This search covers 10 crystals of four elements. The target maximum zone-centre phonon frequency without LO shift is 629.6 cm⁻¹, within 20.0 cm⁻¹. Candidates are calculated one after the other with PET-OMat-S in UPET.

Known values of mean nearest-neighbour distance from earlier calculations are given in the table for each candidate.

```
candidate    structure  mean nearest-neighbour distance (Å)
MnNiGeSn         F-43m                                 2.78
CuAg3Pd2Sn2       Amm2                                 2.85
TaNbAl12W2        Pmmm                                 2.71
La2ScTiO6       P4/mmm                                 2.15
Hf3Nb3C2N4        C2/m                                 2.23
Na6HS2Cl            C2                                 2.49
BaCa7Zn4S12         Pm                                 2.52
Cd6TeSe3S2          P2                                 2.67
Ga2InBi2P        I-4m2                                 2.66
Ti2Mo2Si3Ge         Pm                                 2.57
```

The choice uses a trend seen before in crystals of four elements. Crystals of this kind with a larger mean nearest-neighbour distance mostly have a lower maximum zone-centre phonon frequency without LO shift.

The first candidate, BaCa7Zn4S12, gives 338.6 cm⁻¹. The last result is too low, so the search moves to a smaller mean nearest-neighbour distance. La2ScTiO6 (2.15 Å) gives 707.0 cm⁻¹. A linear estimate places the target near a mean nearest-neighbour distance of 2.23 Å. The next candidate is Hf3Nb3C2N4 (2.23 Å), the closest of those remaining, with a result of 625.7 cm⁻¹. It matches 629.6 cm⁻¹ within the tolerance. The search ends with this crystal.